Which of 8 crystals of three elements has a band gap of 2.077 eV, within 0.200 eV? The band gap is calculated for one candidate at a time. The calculations use PBE in ABINIT 10.8.3. Earlier calculations give the formation energy of each candidate. The table lists them.

| candidate | structure | formation energy (eV/atom) |
|---|---|---|
| Al5InP6 | P31m | -0.562 |
| Hf3GeO8 | P-43m | -3.001 |
| MgSnN2 | P3m1 | -0.230 |
| KTl2Bi | Heusler | -0.207 |
| CsAlO2 | Fd-3m | -2.485 |
| YAl2Ge2 | P-3m1 | -0.421 |
| Mg2AsF | R3m | -1.341 |
| Na4SnO4 | P-1 | -1.521 |

Earlier results for crystals of three elements show a trend. Those with a higher formation energy mostly have a smaller band gap. This guides the choice.

The first calculation is for Hf3GeO8. It gives a band gap of 4.359 eV.

That is too high. So the next crystal should have a higher formation energy. The choice is Na4SnO4, with a formation energy of -1.521 eV/atom. It gives 2.110 eV.

This is the crystal we were looking for.